So for Si3GeO8 (C2), we're looking for the strain along [010] under uniaxial stress where the volume per atom comes out at 14.202 Å³, within 0.009 Å³. The runs are PET-MAD-S 1.6, done in UPET. We can't pick any setting we like. We can run at -1.5, -1, -0.5 and 0 %, and only there.

Start with 0 %. It comes out at 14.389 Å³. The last value was too high. We know stretching a crystal usually gives it more volume. That tells us the side to search. −1 % is next, and it gives 14.267 Å³.

A linear estimate from the last two runs says about −1.53 %. Closest available is −1.5 %. It gives 14.205 Å³. That is within the tolerance. We stop here.